Finding a crystal with a target mean nearest-neighbour distance among crystals of space group Cmcm that contain oxygen

Which of 10 crystals of space group Cmcm that contain oxygen has a mean nearest-neighbour distance of 2.039 Å, within 0.007 Å? To answer this, we run rigid-ion Morse calculations in LAMMPS, one candidate at a time. Each candidate comes with a known mean atomic mass, listed in the table below.

| candidate | mean atomic mass (u) |
|---|---|
| Ba2ZrTiO6 | 51.0 |
| BaZnO2 | 58.7 |
| MgZr2O5 | 35.8 |
| MgCr2O4 | 27.5 |
| MgSnO3 | 38.2 |
| MgSn2O5 | 42.7 |
| Li4GeO4 | 18.3 |
| Sc2SnO5 | 36.1 |
| CaSn2O5 | 44.7 |
| CaZrO3 | 35.9 |

The choice follows a trend from earlier results. In crystals of space group Cmcm that contain oxygen, the mean nearest-neighbour distance is mostly larger when the mean atomic mass is higher.

Our first calculation treats CaZrO3 and gives a mean nearest-neighbour distance of 2.156 Å. With the result above the target, we turn to a lower mean atomic mass. The candidate Li4GeO4 has a mean atomic mass of 18.3 u and gives 1.842 Å. The last two results suggest, by a straight line, a mean atomic mass of about 29.3 u for the target. Among the candidates left, MgCr2O4 (27.5 u) is nearest, and its result is 1.985 Å. From a linear estimate based on the last two results, we expect the target near a mean atomic mass of 31.0 u. The nearest remaining candidate is MgZr2O5, at 35.8 u, which yields 2.039 Å. The result falls within the tolerance, so this is the crystal the search is after.